Finding the pressure that gives PbSe (rock salt) the elastic constant C11 we want

For PbSe (rock salt), we look for the pressure that brings the elastic constant C11 to 138 GPa, within 4 GPa. Each run uses PBEsol in VASP. The settings we can actually compute are 0, 2, 4, 6 and 8 GPa, and that is the full list.

We begin with 6 GPa, which gives 206 GPa. We're above the target, but with a single run we can't tell which direction helps. So we run at 2 GPa and get 161 GPa. If we draw a straight line through the last two points, it reaches the target near 0.0 GPa. We run the closest available setting, 0 GPa, and get 139 GPa. We are within the tolerance now, so we can stop. In total it takes three runs.

This table collects the runs described above, in the order we did them.

| pressure (GPa) | C11 (GPa) |
|---|---|
| 6 | 206 |
| 2 | 161 |
| 0 | 139 |